## Finding the thickness of a film with (110) faces that gives InSb (zinc blende) a wanted minimum direct gap

For InSb (zinc blende), we search for the thickness of a film with (110) faces that yields a minimum direct gap of 1.21 eV, allowing a deviation of 0.04 eV. Each trial is a calculation with HSE06 in VASP 6.6.1. Before these calculations, the crystal structures had been relaxed with a different method, namely r2SCAN. A run is possible at each of 4.7, 7, 9.4 and 11.7 Å, and these are the only settings we can use.

We begin at 4.7 Å, where the calculation yields 1.98 eV. The first run already used a setting at one end of the available range, and its value came out too high. Only settings on one side of it are therefore left to try, so the search moves on to 7 Å, which gives 1.41 eV.

The last step went the right way but not far enough, so the next run is at 9.4 Å, further on. It gives 1.40 eV. The previous step moved toward the target without reaching it. We therefore continue to 11.7 Å, where the result is 1.20 eV. The result is close enough to the target value of 1.21 eV to fall within the tolerance, and the search is complete after four runs.